**Searching among crystals that contain magnesium for a chosen band gap**

To find which of 15 crystals that contain magnesium reaches a band gap of 1.280 eV within 0.100 eV, candidates are calculated in turn with PBE in CP2K 2026.2. The geometries of the crystals come from an earlier relaxation with PBEsol.

The mean atomic mass of each candidate is known beforehand and appears in the table below.

```
candidate	structure	mean atomic mass (u)
Mg2SnO4	Pbam	33.0
Mg3CdO4	Cm	31.2
Mg2AsTe2	P6_3/mmc	75.7
MgHgW2O8	P2	60.0
Mg3SeO6	R-3	24.8
LuMg	WC type	99.6
Mg2Hg4Te3S3	P3m1	110.8
Mg5CdO6	Cm	27.5
Mg4TeS3	P3m1	40.1
Lu2MgO4	I4/mmm	62.6
MgCd4Hg3Se4S4	P3m1	95.0
MgSc4ZnO8	F-43m	28.4
Mg3Cd5O8	P3m1	47.7
Mg2Zn2SeS3	P3m1	44.3
MgHfTa2O8	P2	57.7
```

In earlier results for crystals that contain magnesium, candidates with a higher mean atomic mass have mostly had a smaller band gap. This is used here to narrow the choice.

The first candidate is LuMg, and its band gap comes out as 0.000 eV. The result lies below the target, so the next choice is Mg2AsTe2, with a lower mean atomic mass of 75.7 u. This gives 0.000 eV. To raise the value toward the target, we move to a lower mean atomic mass with Mg3Cd5O8, whose mean atomic mass is 47.7 u. Its result is 0.176 eV. Since the last result is too low, Mg3SeO6 is chosen next for its lower mean atomic mass of 24.8 u. The calculation gives 2.536 eV. A straight line through the last two results puts the target at a mean atomic mass of about 37.0 u. Of the crystals left, Mg4TeS3 comes nearest (40.1 u), and it gives 1.223 eV. This crystal is therefore the one that was looked for, and the search ends here.